At which thickness of a film with (11-20) faces does the electron affinity of HgCdTe2 (P3m1) reach 4.2 eV, within 0.1 eV? Calculations with PW91 in PySCF answer this. Structures used here come from an earlier relaxation with PBE. The available settings are limited to 4.7, 7, 9.4 and 11.7 Å.

At 9.4 Å, the first result is 4.0 eV. Since the value is too low and its trend unknown, the next run goes to 7 Å and gives 3.8 eV. Because the last change moved away from the target, the next run goes to 11.7 Å and yields 4.2 eV. This lies within the tolerance of the target, so the search ends.